# Searching crystals that contain silver for a target formation energy

Among 11 crystals that contain silver, we looked for a formation energy of -0.5969 eV/atom, within 0.0200 eV/atom. The formation energy was computed with PET-OMAD-S in UPET for one candidate at a time. We list below the volume per atom of each candidate. The values come from earlier calculations.

```
candidate    structure  volume per atom (Å³)
Cu2AgSn           Cmcm                15.286
KAgTe           P4/nmm                29.235
LuAgSn           P-62m                21.944
AgTeSe2         I4/mmm                22.722
AgMo              Pmma                15.772
LaAgSb2         P4/nmm                25.474
MgScAg2        Heusler                18.405
Ti2Ag           I4/mmm                16.525
AgAuHgSiTe4        I-4                30.620
In3Ag3TeSe5         Cm                22.433
AgAuHgSiSe4        I-4                25.011
```

Earlier results for crystals that contain silver show that those with a larger volume per atom mostly have a lower formation energy. We used this to guide the choice. AgTeSe2 was calculated first. It gives -0.0190 eV/atom. To lower the result, we chose KAgTe, whose volume per atom is larger (29.235 Å³). This gives -0.5891 eV/atom. The result is within the tolerance, so the search ends with this crystal after two runs.